Among 11 crystals that contain fluorine, we looked for a band gap of 1.26 eV to within 0.20 eV, calculating one candidate at a time with LDA in VASP 6.6.1. All calculations started from structures that had been relaxed with PBE.

Each candidate's mean atomic mass was available before the search:

| candidate | mean atomic mass (u) |
|---|---|
| CaClF (P4/nmm) | 31.5 |
| TiTl2AgF6 (Fm-3m) | 67.8 |
| BaClF (P4/nmm) | 63.9 |
| K2AgF4 (C2/m) | 37.4 |
| AgHF2 (R-3m) | 36.7 |
| Ag2ClF (R-3m) | 67.5 |
| YSc2F9 (P-3m1) | 29.2 |
| K3CO3F (R-3c) | 24.5 |
| KCaCO3F (P-6m2) | 22.6 |
| VNiF (R3m) | 42.9 |
| Hf2SeSF4 (P4/mmm) | 68.0 |

We used a trend from earlier results for crystals that contain fluorine: those with a higher mean atomic mass mostly have a smaller band gap.

1. We started with K2AgF4, which gave 0.00 eV.
2. The value was below the target. We moved to a lower mean atomic mass and took YSc2F9 (29.2 u), which gave 6.29 eV.
3. Following a straight line through the last two points, we aimed for a mean atomic mass of about 35.8 u. The nearest remaining crystal, AgHF2 at 36.7 u, gave 1.39 eV.

This was the crystal we were looking for, so the search ended after three runs.